Among 11 crystals that contain caesium, we are looking for a band gap of 1.5 eV, within 0.1 eV, calculating one candidate after another with PBEsol in VASP.

Earlier calculations already give the formation energy of each candidate, listed below.

<table>
<tr><th>candidate</th><th>structure</th><th>formation energy (eV/atom)</th></tr>
<tr><td>CsRbY2Cd2N4</td><td>P222</td><td>−0.30</td></tr>
<tr><td>CsHgSb</td><td>P6_3/mmc</td><td>−0.40</td></tr>
<tr><td>CsS3Br</td><td>R3m</td><td>−0.41</td></tr>
<tr><td>CsTlSn2Cl6</td><td>P4/mmm</td><td>−1.22</td></tr>
<tr><td>Cs2FeAgCl6</td><td>P4/mmm</td><td>−1.25</td></tr>
<tr><td>CsCaHfNbO6</td><td>F-43m</td><td>−2.90</td></tr>
<tr><td>Cs2NaScF6</td><td>Fm-3m</td><td>−3.34</td></tr>
<tr><td>Cs2NaFeF6</td><td>Fm-3m</td><td>−2.62</td></tr>
<tr><td>Cs2InAuI6</td><td>P4/mmm</td><td>−1.00</td></tr>
<tr><td>CsK3</td><td>P4/mmm</td><td>0.01</td></tr>
<tr><td>Cs4PdPt</td><td>R-3m</td><td>0.09</td></tr>
</table>

In earlier results for crystals that contain caesium, those with a higher formation energy have tended to show a smaller band gap, and we use that to choose the next candidate.

We began with CsK3, whose band gap comes out at 0.0 eV. The value is too low, so we went for Cs2InAuI6, which has a lower formation energy of −1.00 eV/atom. It gives 0.0 eV. That is too low, so we moved to a crystal with a lower formation energy: Cs2FeAgCl6, at −1.25 eV/atom. It gives 0.0 eV. To bring the value up to the target, we chose a crystal with a lower formation energy, namely Cs2NaFeF6 at −2.62 eV/atom. The result is 1.5 eV. That matches the target of 1.5 eV, so this crystal is our answer and the search is done.